**Selecting a crystal with a target maximum atomic spin moment from crystals of space group C2/m**

We searched 9 crystals of space group C2/m for a crystal whose maximum atomic spin moment equals 4.155 μB to within 0.090 μB, calculating one candidate at a time with r2SCAN in the unnamed code. These calculations were performed on structures previously relaxed with PBE. The density of states at the Fermi level of each candidate, known from earlier calculations, is listed below.

| candidate | DOS at the Fermi level (states/eV per atom) |
|---|---|
| Cr2NiTe4 | 0.5 |
| Ni5Pt | 0.8 |
| Cd4Co3 | 0.4 |
| Mn3CoTe4 | 0.5 |
| Fe4Ni | 0.9 |
| Al2Ga3Fe5 | 0.6 |
| Mn3CrTe4 | 0.3 |
| Mn3NiTe4 | 0.2 |
| Mn5Al2Ga3 | 0.5 |

Among crystals of space group C2/m, earlier results showed that the maximum atomic spin moment was mostly smaller where the density of states at the Fermi level was higher, and candidates were chosen accordingly.

The search began with Cd4Co3, which gave 1.816 μB.

The result was too low, so a crystal with a lower density of states at the Fermi level was chosen next: Mn3NiTe4, with a density of states at the Fermi level of 0.2 states/eV per atom. It gave 4.184 μB.

This matched the target of 4.155 μB within the tolerance, so this crystal was the one being looked for.